**Determination of the biaxial strain in the (001) plane that yields a prescribed strain normal to the plane in Sb4Se3S3 (P2_1/m)**

For Sb4Se3S3 (P2_1/m), the biaxial strain in the (001) plane giving a strain normal to the plane of -0.506 % within 0.090 % is searched for, using PBE+D3(BJ) as implemented in VASP 6.6.1. The settings considered here are restricted to -1, -0.5, +0.5 and +1 %.

The first run, at -1 %, yields 0.981 %.

It is known that a crystal that is stretched in a plane usually gets thinner across it. With the current value too high, the calculation was therefore repeated at -0.5 %, which yielded 0.474 %.

From a straight line through the two most recent results, the target is expected at about +0.47 %. The run is made at +0.5 %, the nearest available setting, and gives -0.451 %.

The target of -0.506 % is thus reached at +0.5 %, with -0.451 %.